Matching a target minimum direct gap within a set of crystals that contain sulfur

Goal: a minimum direct gap of 4.1 eV, within 0.1 eV. Candidates: 15 crystals that contain sulfur. Method: HSE06@PBE in GPAW 26.7.0, one candidate per run. The atomic positions and cells were first relaxed with r2SCAN.

Known in advance: the mean atomic mass of each candidate. Here it is:

```
candidate    structure  mean atomic mass (u)
Cd4TeSeS2         Amm2                 90.04
CdHg5S6             P1                108.98
Ga2HgS4            I-4                 66.90
NaLiTa2S6         Amm2                 58.42
Ge8Te3Se2S3       C2/m                 76.12
Zn2BeS3           P3m1                 39.33
Li5PS4Cl2         Amm2                 22.07
Ag3PS3             R3c                 64.39
Li2ZnSnS4           Pc                 40.78
TaSN              C2/m                 75.67
NaPt2S3           R-3m                 84.89
InAgS2           I-42d                 71.70
Cs3AgS        P6_3/mmc                107.73
CdSO4             Cmcm                 34.74
Zr2HfPb3S9        P3m1                 84.74
```

Earlier results for crystals that contain sulfur give a useful rule. A higher mean atomic mass mostly comes with a smaller minimum direct gap. So the mean atomic mass guides the choice. We calculate Ge8Te3Se2S3 first. It gives 0.5 eV. Below the target. Next candidate: Li5PS4Cl2, with a lower mean atomic mass of 22.07 u. Result: 4.0 eV. That matches the target. The search stops here.